### Screening crystals of three elements for a given band gap

Target: a band gap of 0.774 eV, within 0.100 eV. Candidates: 10 crystals of three elements. Method: PW91 in ABINIT 10.8.3, one candidate per run. All calculations start from structures relaxed earlier with PBEsol.

The mean atomic mass of every candidate is already known and is listed below.

```
candidate                  mean atomic mass (u)
CsCdF3 (cubic perovskite)                 60.46
Pb2TeSe (R-3m)                           155.24
HgPb3S4 (R-3m)                           118.80
Li7NbO6 (R3)                              16.96
ZnCdTe2 (R3m)                            108.25
GaAl3N4 (Cm)                              25.84
SnSiO4 (F-43m)                            35.13
ZrHfSe4 (P-4m2)                           97.60
Ti2SnO6 (C222)                            34.49
NaAuSe (P4/nmm)                           99.64
```

Earlier results for crystals of three elements show that those with a higher mean atomic mass mostly have a smaller band gap. This guides the choice of candidates. The calculation for HgPb3S4 comes first and yields 0.562 eV. Too low. A crystal with a lower mean atomic mass is chosen, ZnCdTe2 (108.25 u), and gives 0.772 eV. With this result inside the tolerance, the crystal is identified and the search is complete after two runs.